The aim is to find, among 13 crystals of four elements, one with a formation energy of -3.3333 eV/atom ± 0.1000 eV/atom. Candidates are calculated one by one with PBEsol in Quantum ESPRESSO.

For each candidate, the mean atomic mass is known in advance. The values are:

| candidate | structure | mean atomic mass (u) |
|---|---|---|
| Al2Ga5BiO12 | R3 | 40.18 |
| La2FeCoO6 | C2/m | 48.86 |
| YScAlN3 | P2/m | 33.81 |
| CsHSO4 | P2_1/c | 32.85 |
| Al4Ga3InO12 | R3 | 31.20 |
| Li2NbOsO6 | R-3 | 39.30 |
| Rb2NaScF6 | Fm-3m | 35.29 |
| Al4Ga2As3P3 | Pm | 47.09 |
| AlGaIn4P6 | P1 | 61.82 |
| Al4CoNiPt2 | P4/mmm | 76.96 |
| CaLiAlF6 | P-31m | 20.89 |
| AlGa4As4P | I-4m2 | 63.65 |
| La6ZnSnC2 | P4/mmm | 104.16 |

For crystals of four elements, a higher mean atomic mass mostly goes with a higher formation energy. The choice of candidate follows this.

A first calculation on Al4Ga3InO12 gives -2.4560 eV/atom.

To bring the value down, a crystal with a lower mean atomic mass is chosen. This is CaLiAlF6 (20.89 u), which gives -3.2714 eV/atom.

The result for CaLiAlF6, -3.2714 eV/atom, lies within tolerance of the target. The search ends here.